**Finding the right strain along [0001] under uniaxial stress for a target volume per atom of Al3Ni2 (P-3m1)**

At what strain along [0001] under uniaxial stress is the volume per atom of Al3Ni2 (P-3m1) equal to 13.95 Å³, within 0.01 Å³? We settle this with PBE calculations in VASP. Calculations can be done at -0.8, 0, +0.8 and +1.6 % and at no other settings.

At 0 %, the first result is 13.88 Å³. So far the result is too low. We know that stretching a crystal usually gives it more volume. That points us to +0.8 %, and this run gives 13.95 Å³. This is within the tolerance, and no further runs are needed.